# Picking out one of the crystals that contain tantalum by its formation energy

Among 15 crystals that contain tantalum, I'm looking for one whose formation energy comes to -2.5436 eV/atom, within 0.1000 eV/atom. Method: SevenNet-l3i5 in SevenNet, one candidate per run.

From earlier calculations, the mean nearest-neighbour distance of each candidate is already known:

| candidate | structure | mean nearest-neighbour distance (Å) |
|---|---|---|
| Ta6CuAu | Pm-3 | 2.655 |
| TaSbO5 | I4mm | 1.915 |
| Ta3Nb3HgSn | R3 | 2.721 |
| Na3Ta2NbB2O12 | Amm2 | 1.838 |
| TaNb3Zn2Ge4Sb2 | I4mm | 2.729 |
| Na2TaNbO6 | Pmm2 | 2.070 |
| TaWSi3Ge | Amm2 | 2.682 |
| TaIr3 | Cu3Au type | 2.777 |
| Hf2Ta3C5 | R-3m | 2.260 |
| Zr2TaNb2N5 | Imm2 | 2.221 |
| TaPb2SbO6 | Fm-3m | 2.223 |
| Zr2TaC3 | P-6m2 | 2.225 |
| Sc2TaNbFe2Ru2 | P4mm | 2.673 |
| TaNbAg2O6 | Fm-3m | 2.167 |
| SrLi2Ta2O7 | I4/mmm | 2.054 |

Past results on crystals that contain tantalum point one way. A larger mean nearest-neighbour distance usually comes with a higher formation energy, and that helps decide what to try.

Candidate 1 is SrLi2Ta2O7, with a formation energy of -2.8065 eV/atom.

That's too low, so next is a crystal with a larger mean nearest-neighbour distance: TaNbAg2O6, at 2.167 Å. It gives -1.8541 eV/atom.

A linear estimate from the two most recent results suggests a mean nearest-neighbour distance of approximately 2.085 Å. The nearest remaining candidate is Na2TaNbO6, with 2.070 Å, which yields -2.5180 eV/atom.

This crystal fits the target of -2.5436 eV/atom. The search ends here.